At which strain along [100] under uniaxial stress does the uniaxial stress of In2AsP (Pmn2_1) reach −0.384 GPa, to within 0.070 GPa? We answer this with PBE calculations in GPAW. Runs are possible only at the following settings: -1, -0.5, +0.5 and +1 %.

At −1 %, the first result is −0.779 GPa. Our value is too low. It is known that more stretching needs more tensile stress. Following that, we try −0.5 % and obtain −0.386 GPa. That is within the tolerance, which ends the search after two runs.